## NbMo2 (P-3m1): thickness of a film with (10-10) faces required for a target mean nearest-neighbour distance

Calculations with r2SCAN in VASP determine at which thickness of a film with (10-10) faces the mean nearest-neighbour distance of NbMo2 (P-3m1) reaches 2.6337 Å within 0.0100 Å. The accessible settings are limited to 3.9, 7.7, 11.6 and 15.5 Å.

The calculation at 7.7 Å comes first and gives 2.5792 Å. This falls short of the target, and a single point does not show which way to move. A run at 11.6 Å gives 2.6297 Å. This lies within tolerance, so the search stops after two runs.